Finding the biaxial strain in the (100) plane that gives Ta5WN3 (Cm) the wanted density

Here's a search for the biaxial strain in the (100) plane at which Ta5WN3 (Cm) has a density of 16.290 g/cm³ (tolerance 0.030 g/cm³). All runs are PBE, done in Quantum ESPRESSO. Only -3, -2, -1 and 0 % are available as settings for the runs, so intermediate values can't be checked directly.

The first run, at -2 %, gives 16.097 g/cm³. As the value is too low and stretching a crystal usually lowers its density, the search shifts to -3 %. That run gave 16.286 g/cm³. That's within the tolerance, so the search is done.